At which biaxial strain in the (100) plane does the density of AlGa2InSb4 (Pmm2) reach 5.102 g/cm³, within 0.005 g/cm³? We answer this with SevenNet-0 calculations in SevenNet 0.13.0. Only the settings -2.25, -1.5, -0.75 and 0 % are available for runs.

A first run at 0 % returns 5.030 g/cm³. Because stretching a crystal usually lowers its density, a result that is too low points to −1.5 % as the next setting. That run gives 5.102 g/cm³. This lies within the tolerance of the target, so the search ends here.